Which of 9 crystals of space group I4/mmm reaches a minimum direct gap of 1.2 eV, within 0.1 eV? Each candidate is calculated in turn with LDA (VWN) in FLEUR. The geometries come from an earlier relaxation with PBE.

The mean atomic mass of each candidate is already known and is listed below.

| candidate | mean atomic mass (u) |
|---|---|
| Pb5Te4S | 157.8 |
| Na4LiF5 | 19.4 |
| BaO2 | 56.4 |
| CaPb2Cl6 | 74.1 |
| Ba2PbO4 | 78.0 |
| Sr2SnO4 | 51.1 |
| Bi2SeO2 | 105.8 |
| Sc2SeO2 | 40.2 |
| Ba2CaCl6 | 58.6 |

For crystals of space group I4/mmm, earlier results show that a higher mean atomic mass mostly goes with a smaller minimum direct gap, and this guides the choice.

The calculation for Pb5Te4S, taken first, yields 0.4 eV.

Since the result is too low, Bi2SeO2 is taken next, with its lower mean atomic mass of 105.8 u. It gives 1.2 eV.

This is the crystal in question, and no further candidates need be examined.